Goal: find the share of Tl replaced by Zn at which YTl (CsCl type) has a lattice parameter c of 6.4797 Å, within 0.0200 Å. We use PBEsol calculations in Quantum ESPRESSO. The data set covers 0, 33.3, 66.7 and 100 % and no other settings.

The first run, at 66.7 %, gives 6.2594 Å. The result is below the target. A second run at 33.3 % shows the direction. It gives 6.3701 Å. The last two runs give a linear estimate of about 0 %. The next run is at 0 %, the nearest available setting. It gives 6.4702 Å. The result is within the tolerance, so no further run is needed.